Target: band gap of Ge3N4 (P31c) equal to 2.57 eV, tolerance 0.04 eV. Variable: pressure. Method: PBE+D3(BJ). Program: CP2K 2026.2. Prior to these calculations, all structures were relaxed with PBEsol. Runs are available only at the following settings: 0, 4, 8 and 16 GPa.

Run 1, at 0 GPa: 2.33 eV. The first run used a setting at one end of the available range and gave a value below the target. Only settings on one side remain. The next run uses 4 GPa and gives 2.57 eV. This value lies within the tolerance around the target of 2.57 eV, so the search stops here.